## Tuning the in-plane stress of AlGaIn2O6 (Cm) by biaxial strain in the (001) plane

Goal: an in-plane stress of 2.05 GPa for AlGaIn2O6 (Cm), within 0.20 GPa, by choice of biaxial strain in the (001) plane. The runs are done with PBEsol in VASP 6.6.1. Only the settings -1.6, -0.8, +0.8 and +1.6 % are available for runs.

The first run, at +0.8 %, gives 1.11 GPa.

The value so far is too low. Since more stretching needs more tensile stress, the next run uses +1.6 %. It gives 1.98 GPa.

The value is close enough to the target, so the search ends after two runs.